**Screening crystals that contain boron for a target minimum direct gap**

The search looked for a minimum direct gap of 3.464 eV, within 0.200 eV, among 13 crystals that contain boron. Each candidate was calculated in turn in GPAW 26.7.0 at the HSE06@PBE level. The geometries used here came from an earlier relaxation with PBEsol. Each candidate's mean atomic mass had been known before the search and is given here.

```
candidate  structure  mean atomic mass (u)
B3SbO6            C2                 25.02
LaBN2            P-1                 44.43
In2BN3        Cmc2_1                 47.08
B3SbAsP         P3m1                 43.35
AlB5N6            R3                 13.76
GaBPN           P3m1                 31.38
GaB4P5            Cm                 26.78
In2BN3        P6_3mc                 47.08
Al2B2PN3          Pm                 18.57
B6P             R-3m                 13.69
Na3BS3          C2/c                 25.14
In2BN3          P3m1                 47.08
Al3B3PN5          Cm                 17.87
```

The choice of candidates followed earlier results for crystals that contain boron, in which a higher mean atomic mass mostly came with a smaller minimum direct gap.

The search began with In2BN3 (P3m1), which gave 1.273 eV. The value lay below the target, so GaB4P5, with a lower mean atomic mass (26.78 u), followed. It gave 1.329 eV. Too low. The search moved to a lower mean atomic mass and chose B6P, at 13.69 u, which gave 3.475 eV. The crystal therefore met the requirement, and the search stopped here.